The task is to find the pressure that brings the band gap of ZnSnO2 (P4mm) to 1.099 eV, within 0.050 eV. Each run is an optB88-vdW+U calculation in VASP. The geometries come from an earlier relaxation with r2SCAN+rVV10. Only the settings 0, 1.5, 3, 4.5 and 6 GPa are open to us.

The starting point is 6 GPa. There the value is 0.607 eV. The search starts at the edge of the range of settings. That first value is already too low. So every remaining candidate lies on one side. Next comes 4.5 GPa. The result is 0.775 eV. Draw a straight line through the last two results. It meets the target near 1.6 GPa. We run the nearest setting, 1.5 GPa, and get 1.191 eV. The target is bracketed by 1.5 GPa and 4.5 GPa. A run at 3 GPa, inside that range, gives 0.965 eV. The target, 1.099 eV, falls between the results for 1.5 GPa and 3 GPa. These two settings are neighbours. Neither run comes within the tolerance. 1.5 GPa is closest, with 1.191 eV. Linear interpolation puts the target at about 2.1 GPa.